# Finding the pressure that gives Na5LiS6 (Amm2) the lattice parameter c we want

Our task is to find the pressure at which Na5LiS6 (Amm2) has a lattice parameter c of 7.47 Å, within 0.01 Å. We shall do this by running PBE calculations in VASP. Each calculation has to use one of the settings listed here: 0, 0.5, 1 and 2 GPa.

A first run at 0 GPa returns 7.52 Å. So far the value is too high. Since pressure usually shortens the lattice parameters, the next setting to try is 0.5 GPa, which gives 7.47 Å. That falls within the tolerance, and the search is complete.